Finding the thickness of a film with (001) faces at which Ti (fcc) reaches a target mean nearest-neighbour distance

For Ti (fcc), which thickness of a film with (001) faces brings the mean nearest-neighbour distance to 2.81 Å? We accept a result within 0.01 Å. Calculations are done with CHGNet 0.3.0, using the chgnet package. The setting is limited to a fixed set. It can take 6.1, 10.1, 14.2 and 18.3 Å, and nothing in between.

First run: 6.1 Å. Result: 2.77 Å.

As the first run was made at an end of the range and fell short, there is just one direction left to explore. Trying 10.1 Å gives 2.81 Å.

The result lies within the tolerance, so the search is over.